Among 13 tin-doped crystals, a crystal with a substitution energy of 2.7 eV, within 0.2 eV, was sought. The substitution energy was calculated for one candidate at a time with MACE-MPA-0 in MACE.

For each candidate, the distance to the site's neighbours is available from earlier calculations and is given in the following table.

```
candidate,crystal structure,defect,mean distance to neighbours (Å)
AlBiO3,R3c,"Sn-doped, cell of 40 atoms",2.4270
GaIn3SbP3,R3m,"Sn-doped, cell of 32 atoms",2.6635
ZnSe,wurtzite,"Sn-doped, cell of 36 atoms",2.5819
ZrHf2Ti2N5,R3m,"Sn-doped, cell of 40 atoms",2.2811
MgZn5O6,Cm,"Sn-doped, cell of 36 atoms",2.2443
Zr2Rh2BiSb,R3m,"Sn-doped, cell of 24 atoms",2.7586
Al3As2P,Imm2,"Sn-doped, cell of 30 atoms",2.5910
MnBi2Se4,C2/m,"Sn-doped, cell of 28 atoms",3.1926
GaBO3,R-3c,"Sn-doped, cell of 40 atoms",2.0969
Al2CuS4,–,"Sn-doped, sheet, cell of 28 atoms",2.5718
SrYPb6,Fm-3m,"Sn-doped, cell of 32 atoms",3.4632
Zr2N,P4_2/mnm,"Sn-doped, cell of 24 atoms",2.5949
WMoN2,Pmm2,"Sn-doped, cell of 32 atoms",2.2374
```

Earlier results for tin-doped crystals show that those with a larger distance to the site's neighbours mostly have a lower substitution energy. This trend guided the choice of candidates.

1. The calculation for Sn-doped ZnSe, taken first, yields 3.1 eV.
2. Too high. Moving to a larger distance to the site's neighbours, the next candidate is Sn-doped Zr2N (2.5949 Å), which yields 2.6 eV.

This crystal is the one sought, and the search ends after two runs.